## Tuning the density of Sb2Se3 (Pnma) by share of Se replaced by S

This protocol describes a search for the share of Se replaced by S at which the density of Sb2Se3 (Pnma) equals 4.980 g/cm³ within 0.070 g/cm³. All runs use PBE+D3(BJ) in VASP. No settings other than 0, 16.7, 50, 75 and 100 % can be used for a run.

We start at 16.7 % and obtain 5.831 g/cm³. The result lies above the target. Since one run gives no direction, we probe at 0 % and get 6.056 g/cm³. Drawing a straight line through the last two results, we expect the target near 80 %. The closest setting we can use is 75 %. It gives 5.161 g/cm³. The last two runs, joined by a straight line, point to roughly 90 %. At 100 %, the nearest setting available, the result is 4.821 g/cm³. No available setting meets the tolerance. The target of 4.980 g/cm³ falls between the results for the neighbouring settings 75 % and 100 %, yet both miss it by too much. Closest is 100 %, which gave 4.821 g/cm³. Interpolating linearly between the two results, the target would be reached at about 88 %.

For reference, all runs are collected in the following table in the order they were carried out.

\begin{tabular}{lr}
\hline
share replaced (\%) & density (g/cm³) \\
\hline
16.7 & 5.831 \\
0 & 6.056 \\
75 & 5.161 \\
100 & 4.821 \\
\hline
\end{tabular}